I searched 9 single layers that contain fluorine for an effective electron mass of 0.29 mₑ, allowing 0.02 mₑ either way, calculating one candidate at a time with PBEsol in VASP 6.6.1. Here are the candidates with their band gap, as found in earlier calculations:

```
candidate	band gap (eV)
CdF2	3.82
PbIF	2.29
ZnCdF4	3.86
SrBiSe2F	0.73
PH6CF	4.15
SrBiO2F	1.41
SrBiTe2F	0.84
SrBiS2F	0.78
GePH6F	4.25
```

Earlier results show that, among single layers that contain fluorine, a larger band gap mostly goes with a larger effective electron mass. This guided which candidate I tried next. I started with ZnCdF4, whose effective electron mass came out as 0.56 mₑ. To bring the value down, I turned to a crystal with a smaller band gap. That was SrBiO2F, at 1.41 eV, which gave 0.20 mₑ. A straight line through the last two results puts the target at a band gap of about 2.02 eV. Of the candidates left, PbIF comes nearest with 2.29 eV, and it gave 0.29 mₑ. This crystal is the one I was looking for, so the search ends here.